The question addressed by these PBE0@PBE calculations in GPAW is at which biaxial strain in the (0001) plane the band gap of W2SeS3 (P3m1) equals 1.67 eV, within a tolerance of 0.02 eV. The crystal structures used here had been relaxed beforehand with PBE+D3(BJ). Only the settings -2.4, -1.2, 0, +1.2 and +2.4 % were available for the runs.

We start at 0 %, where the calculation yields 1.92 eV. The first value lies above the target, but with only one point the direction is unclear. A second run at +1.2 % gives 1.91 eV.

The last step brought the value closer but not far enough, so +2.4 % is tried next, with a result of 1.66 eV. The value is close enough to the target, and the search ends after three runs.